Among 8 crystals that contain ruthenium, one with a band gap of 0.671 eV, within 0.020 eV, is sought. Calculations use SCAN in GPAW 26.7.0, one candidate per run. Geometries come from an earlier relaxation with r2SCAN. The candidates, with their known mean atomic mass:

```json
[
  {"candidate": "RuGe2 (Cmce)", "mean atomic mass (u)": 82.1},
  {"candidate": "Al4NiCuRhRu (Pm)", "mean atomic mass (u)": 54.3},
  {"candidate": "Al7NiPt2Ru4 (P4mm)", "mean atomic mass (u)": 74.4},
  {"candidate": "TiTaCoRu (P4mm)", "mean atomic mass (u)": 97.2},
  {"candidate": "NbRuAs (half-Heusler)", "mean atomic mass (u)": 89.6},
  {"candidate": "NbRuP (half-Heusler)", "mean atomic mass (u)": 75.0},
  {"candidate": "NbRuBi (half-Heusler)", "mean atomic mass (u)": 134.3},
  {"candidate": "NbRuSb (half-Heusler)", "mean atomic mass (u)": 105.2}
]
```

The choice is guided by earlier results for crystals that contain ruthenium: where the mean atomic mass is higher, the band gap is mostly larger as well.

The first candidate is NbRuSb, with a band gap of 0.576 eV. The value is too low. NbRuBi, whose mean atomic mass is higher at 134.3 u, gives 0.666 eV. The result lies within the tolerance, so the search stops at this crystal.